Locating a target electron affinity among films with (11-20) faces

For a set of 11 films with (11-20) faces, a candidate with an electron affinity of 4.30 eV, within 0.03 eV, was sought. The calculations were performed with GPAW 26.7.0 and PBEsol, one candidate at a time. The crystal structures had been relaxed beforehand with PBE. Earlier calculations provide the band gap for every candidate. These values are given below.

| candidate | crystal structure | film | band gap (eV) |
|---|---|---|---|
| SnGeSiC(11-20) | R3m | 7.5 Å | 0.168 |
| GaAlN2(11-20) | P3m1 | 7.9 Å | 2.066 |
| MgCdSe2(11-20) | P3m1 | 6.5 Å | 2.122 |
| Ga3AsP2(11-20) | P3m1 | 7.9 Å | 1.147 |
| MgCd3Te2Se2(11-20) | P3m1 | 6.8 Å | 1.807 |
| CsKBr2(11-20) | R-3m | 9.9 Å | 3.789 |
| GaIn2SbP2(11-20) | P3m1 | 4.3 Å | 1.605 |
| ZnHgBiBr(11-20) | P3m1 | 9.4 Å | 0.488 |
| AlGaInP3(11-20) | P3m1 | 4.0 Å | 2.063 |
| ZnSe(11-20) | wurtzite | 8.1 Å | 2.017 |
| Si2GeSn(11-20) | R3m | 8.2 Å, H-capped | 1.123 |

Among films with (11-20) faces, a larger band gap has been found in earlier results to go mostly with a smaller electron affinity, and the selection was guided accordingly.

The calculation for ZnSe(11-20), chosen as the first candidate, yielded 3.89 eV.

The result lay below the target. Accordingly, a candidate with a smaller band gap was selected, namely GaIn2SbP2(11-20) (1.605 eV), which gave 3.60 eV.

With GaIn2SbP2(11-20), the result departed from the target despite the rule of thumb, so the band gap is evidently not decisive on its own. The search was then continued. As the value was too low, ZnHgBiBr(11-20) was taken next because of its smaller band gap of 0.488 eV. A value of 4.18 eV was obtained.

According to a linear estimate, the target corresponded to a band gap of about 0.257 eV. The next candidate was SnGeSiC(11-20) (0.168 eV), which gave 4.31 eV.

This crystal matches the target of 4.30 eV within the tolerance and was accordingly taken as the result of the search.